### Search of crystals that contain nitrogen for a target minimum direct gap

Candidates: 10 crystals that contain nitrogen. The minimum direct gap of each is calculated in turn with optB88-vdW in CP2K 2026.2 until one reaches 1.20 eV within 0.06 eV. Structural relaxation was done separately, with r2SCAN+D3(BJ), prior to these calculations.

The candidates and their known mean atomic mass values are as follows.

```
candidate	structure	mean atomic mass (u)
H3C4S2NO	P-1	13.2
AgNO2	Imm2	38.5
AlB4As2N3	Cm	26.2
HgH4C3NCl2	P-1	29.6
AlB2N3	P-3m1	15.1
AlGa2N3	P-3m1	34.7
GaB3N4	C2/m	19.8
HgH4C3I2N	P-1	46.2
HgH4C3NF2	P-1	26.6
HgH4C3Br2N	P-1	37.7
```

Earlier results for crystals that contain nitrogen show that a higher mean atomic mass mostly goes with a larger minimum direct gap. This guides the choice among crystals that contain nitrogen. Candidate 1: AlB4As2N3. Result: 1.42 eV. The result is above the target, so the next candidate has a lower mean atomic mass: GaB3N4, at 19.8 u. It gives 1.98 eV. Contrary to expectation, the result for GaB3N4 moved away from the target. This shows that the mean atomic mass does not account for everything. The search continues from here. Since the value exceeds the target, H3C4S2NO is chosen next for its lower mean atomic mass of 13.2 u. Result: 1.19 eV. This crystal meets the target of 1.20 eV within tolerance. The search ends after three runs.